## Search for the pressure that gives WSnO5 (I4mm) the wanted lattice parameter c

At which pressure does the lattice parameter c of WSnO5 (I4mm) reach 9.1268 Å, within 0.0200 Å? This was determined with PBEsol calculations in Quantum ESPRESSO. Only the settings 0, 1.5, 3 and 6 GPa were accessible in the calculations.

A value of 9.3192 Å is obtained in the first run, at 0 GPa. It is known that pressure usually shortens the lattice parameters. With the current value too high, 3 GPa is chosen next and yields 9.1281 Å. That is close enough to 9.1268 Å, and the search concludes after two runs.